We look for a crystal among 14 films with (010) faces whose ionisation energy is 6.326 eV, to within 0.100 eV. Each candidate is calculated in turn with PBE0@PBE, using GPAW. The geometries were taken from an earlier relaxation with PBE. The table below gives the band gap of the candidates, as obtained in earlier calculations.

| candidate | crystal structure | film | band gap (eV) |
|---|---|---|---|
| Si2P2O(010) | Cmc2_1 | 12.7 Å | 2.5 |
| Al3BP4(010) | Cm | 3.7 Å | 3.3 |
| Zn2CdO3(010) | Imm2 | 20.4 Å | 2.3 |
| Li3Zn2SbO6(010) | C2/m | 13.7 Å | 4.8 |
| AlGaInP3(010) | Cm | 6.0 Å | 2.0 |
| MgZnCd2Te4(010) | Cm | 6.9 Å | 3.1 |
| Si2N2O(010) | Cmc2_1 | 8.3 Å | 5.2 |
| AlIn2As2P(010) | Cm | 8.4 Å | 2.5 |
| Si2GeN4(010) | P2_1/m | 4.5 Å | 2.5 |
| TaNbO5(010) | Cm | 9.6 Å | 4.8 |
| TaAlO4(010) | Pbcn | 17.1 Å | 5.9 |
| AlGa4As5(010) | Cm | 6.1 Å | 1.6 |
| YTaO4(010) | P2/c | 16.6 Å | 6.7 |
| YF3(010) | Pnma | 3.5 Å | 9.8 |

Since earlier results for films with (010) faces show that a larger band gap mostly goes with a higher ionisation energy, the band gap serves as a guide in this search. A first calculation, for TaAlO4(010), yields 8.645 eV. Since the value is too high, the next candidate is Si2P2O(010), with a smaller band gap of 2.5 eV. Its result is 5.994 eV. A straight line through the last two results places the target at a band gap of about 2.9 eV. The closest remaining candidate is MgZnCd2Te4(010) (3.1 eV), which gives 6.231 eV. This crystal therefore meets the requirement, which completes the search.